Task: set the biaxial strain in the (001) plane so that the band gap of W4Se3S5 (Pm) is 0.786 eV, within 0.010 eV. Method: r2SCAN. Program: VASP. The structures used here come from a relaxation with PBE+D3(BJ). That step came first. The choice of setting is limited to -1, -0.5, 0, +0.5 and +1 %.

Run 1 is at 0 %. It gives 0.978 eV. The result lies above the target. A second run at +1 % is needed to find the direction. It gives 0.791 eV. This is close enough. The search stops.